**Selecting from crystals that contain caesium by minimum direct gap**

The task is to find, among 10 crystals that contain caesium, one whose minimum direct gap is 1.7 eV within 0.2 eV. Calculations use PBEsol in FLEUR MaX-R8.1, one crystal at a time. Before these calculations, each structure was relaxed with PBE. Each candidate's mean atomic mass is known beforehand, as listed below.

\begin{tabular}{lrr}
\hline
candidate & structure & mean atomic mass (u) \\
\hline
Cs2SnI6 & Fm-3m & 127.33 \\
Cs5RbBr6 & P2/m & 102.45 \\
CsSnI3 & cubic perovskite & 126.46 \\
CsNbO3 & Amm2 & 54.76 \\
Cs2YAgCl6 & Fm-3m & 67.53 \\
CsSnBrCl2 & P4/mmm & 80.48 \\
CsGeI3 & cubic perovskite & 117.25 \\
Cs2RbBiF6 & Fm-3m & 67.43 \\
Cs2BrCl & C2/m & 95.29 \\
CsPbI3 & cubic perovskite & 144.16 \\
\hline
\end{tabular}

Guide for crystals that contain caesium, from earlier results: a higher mean atomic mass mostly comes with a smaller minimum direct gap.

Cs2SnI6 is run first and yields 0.2 eV. The result falls short, so the search moves to a lower mean atomic mass: Cs5RbBr6 (102.45 u) yields 4.0 eV. On a straight line through the last two points, the target lies near a mean atomic mass of 117.51 u. CsGeI3 (117.25 u) is nearest and yields 0.6 eV. Outcome: no match. The results and the search rule set a window for mean atomic mass from 102.45 u to 117.25 u. No untried candidate lies in the window. The closest result was 0.6 eV, for CsGeI3.